Searching among crystals that contain bromine for a given band gap

Which of 11 crystals that contain bromine has a band gap of 0.8 eV, to within 0.1 eV? The band gap is calculated with r2SCAN+D3(BJ) in VASP, one candidate at a time. We begin with the formation energy of each candidate, known from previous calculations and set out below.

| candidate | structure | formation energy (eV/atom) |
|---|---|---|
| NbAlAs2Br2 | P2/m | -0.4175 |
| InCuBr4 | C2/m | -0.9214 |
| WAsBr | Pm | -0.0253 |
| NbSeSBr2 | C2/m | -1.0722 |
| TiBr2Cl2 | C2 | -1.7058 |
| SnAsBr | P3m1 | -0.3168 |
| TeBr2 | rutile | -0.3202 |
| Zn2PBr | P3m1 | -0.5208 |
| Mg2PBr | R3m | -0.9404 |
| W2As2IBr | Pm | 0.0817 |
| RbK3Se2Br6Cl6 | R3m | -1.2792 |

Among crystals that contain bromine, a higher formation energy has mostly gone with a smaller band gap in earlier results, and this guides which candidate to try.

We begin with SnAsBr, and its band gap is found to be 0.6 eV. To bring the value up, we move to NbAlAs2Br2, whose formation energy of -0.4175 eV/atom is lower. Its result is 0.0 eV. This result for NbAlAs2Br2 runs against the rule of thumb, showing that other things besides the formation energy matter. The search continues. To bring the value up, we move to InCuBr4, whose formation energy of -0.9214 eV/atom is lower. Its result is 0.7 eV. This is the crystal we were looking for, so the search ends here.